The question is which of 14 crystals of four elements reaches a Young's modulus of 497.96 GPa to within 20.00 GPa. Candidates are calculated one after another with PBEsol in the unnamed code.

Earlier calculations give the following values of volume per atom for the candidates.

```
candidate    structure  volume per atom (Å³)
Hf2TiNbC4         C2/m                  11.3
AlIn2Fe3Co6       Immm                  12.2
ZrNb3CN3          Amm2                  11.0
TaVMoP3           P3m1                  14.2
AlIn5Sb3As3       P3m1                  30.4
Sc2AlInO6           R3                  11.0
Hf2NbC2N          P3m1                  11.6
HfAlCoRh          P4mm                  14.3
Na2HIO            Pnma                  24.0
HfTaNbC3          Imm2                  11.3
MgCoNi2C        P4/mmm                  10.6
HfTa2NbC4         C2/m                  11.2
Sn2PbSe2S         P3m1                  26.1
TiNb4CN4          P3m1                  10.6
```

Within crystals of four elements, the volume per atom and the Young's modulus have so far tended to move in opposite directions, those with a larger volume per atom mostly having a lower Young's modulus. This informs the selection.

1. HfTa2NbC4 is calculated first, giving a Young's modulus of 535.38 GPa.
2. Since the value lies above the target, Hf2NbC2N is chosen for its larger volume per atom of 11.6 Å³. Its result is 468.18 GPa.
3. Since the value lies below the target, Hf2TiNbC4 is chosen for its smaller volume per atom of 11.3 Å³. Its result is 487.55 GPa.

This crystal meets the target of 497.96 GPa, which concludes the search after three runs.